Here we look for the pressure at which the phonon-limited resistivity at 300 K of W (bcc) equals 4.84 μΩ cm, within 0.04 μΩ cm, based on r2SCAN calculations in the unnamed code. Runs are available only at the following settings: 0, 4, 8, 12 and 16 GPa.

At 0 GPa, the starting point, the result is 5.09 μΩ cm. Since the first value, taken at one end of the available settings, was too high, the remaining candidates all lie on a single side. Next comes 8 GPa, and it gives 4.59 μΩ cm. A straight line through the last two runs reaches the target at about 4.0 GPa. The nearest available setting is 4 GPa, which gives 4.82 μΩ cm. The result lies within the tolerance, and the search is finished.

The following table gathers every run described so far, listed in the order they were done.

| pressure (GPa) | resistivity from phonons at 300 K (μΩ cm) |
|---|---|
| 0 | 5.09 |
| 8 | 4.59 |
| 4 | 4.82 |